## The strain along [010] under uniaxial stress at which Al3InN4 (Cm) reaches a target minimum direct gap

At which strain along [010] under uniaxial stress does the minimum direct gap of Al3InN4 (Cm) come to 2.172 eV, within 0.007 eV? Calculations with PBEsol in VASP 6.6.1 are used to answer this. Calculations are available only at the following settings: -1.5, -0.75, 0, +0.75 and +1.5 %.

The search begins at 0 %, which gives 2.212 eV.

Too high so far. To find out which way to move, a second run is made at -0.75 %, and it yields 2.176 eV.

This value is acceptable, being within the tolerance, and the search concludes with two runs in all.